The degree of spin polarisation near the Fermi level is to be calculated, candidate by candidate, for 13 crystals of four elements until one matches 99.6 % within 3.0 %. All runs use r2SCAN in the unnamed plane-wave code. The structures used here were obtained from an earlier relaxation with PBEsol. The following table gives the known mean atomic mass of every candidate.

| candidate | structure | mean atomic mass (u) |
|---|---|---|
| Mn4Co4CS | P4/mmm | 50.0 |
| Sr2Mn2ZnPb3 | I4mm | 121.5 |
| Pr2TiCdO6 | Fm-3m | 53.8 |
| La2TiCoO6 | Fm-3m | 48.1 |
| EuAlPtGe2 | Imm2 | 103.9 |
| Y2MnIrPb2 | P-4m2 | 139.9 |
| Ba2FeHgS4 | P4/mmm | 82.4 |
| Y2MnCoPb2 | P-4m2 | 117.7 |
| Ba2VAsO6 | Amm2 | 49.7 |
| Sr2Mn2ZnBi3 | I4mm | 122.2 |
| Co4Ni4CN | P4/mmm | 49.7 |
| CdCu2SnO4 | P-3m1 | 52.8 |
| Nd2GaAu2Bi | P-6m2 | 160.2 |

Guided by earlier results for crystals of four elements, in which the degree of spin polarisation near the Fermi level is mostly lower where the mean atomic mass is higher, the search proceeds accordingly.

For EuAlPtGe2, the first candidate, the degree of spin polarisation near the Fermi level comes out as 34.4 %. This is too low, so a crystal with a lower mean atomic mass follows: La2TiCoO6, with 48.1 u. It gives 100.0 %. This is the crystal sought, and the search ends after two runs.